**Picking one of the crystals that contain aluminium by its formation energy**

Among 9 crystals that contain aluminium, which one has a formation energy close to −0.635 eV/atom? We accept anything within 0.090 eV/atom. Each run is a vdW-DF-cx calculation in SIESTA 5.4.2.

Here is the mean nearest-neighbour distance of each candidate. We know these from earlier calculations.

<table>
<tr><th>candidate</th><th>mean nearest-neighbour distance (Å)</th></tr>
<tr><td>ScAl2InO6 (R3)</td><td>1.9401</td></tr>
<tr><td>Al2In2SbP3 (Amm2)</td><td>2.4865</td></tr>
<tr><td>AlIn5Ni2 (P2/m)</td><td>2.7331</td></tr>
<tr><td>AlAgSe2 (R3m)</td><td>2.4391</td></tr>
<tr><td>BaAlSiH (P3m1)</td><td>2.1560</td></tr>
<tr><td>Al5InN6 (C2/m)</td><td>2.0510</td></tr>
<tr><td>Al2RhRu (P4/mmm)</td><td>2.5896</td></tr>
<tr><td>AlInO3 (R-3c)</td><td>1.9541</td></tr>
<tr><td>NbAl3 (I4/mmm)</td><td>2.7166</td></tr>
</table>

Earlier results give us a hint for crystals that contain aluminium. Those with a larger mean nearest-neighbour distance mostly have a higher formation energy as well. We let this guide the choice.

1. We calculate Al5InN6 first and get −1.213 eV/atom.
2. Below target. We go to BaAlSiH, with its larger mean nearest-neighbour distance of 2.1560 Å, and get −0.585 eV/atom.

That is close enough to the target. This crystal is the one, and it took two runs to find.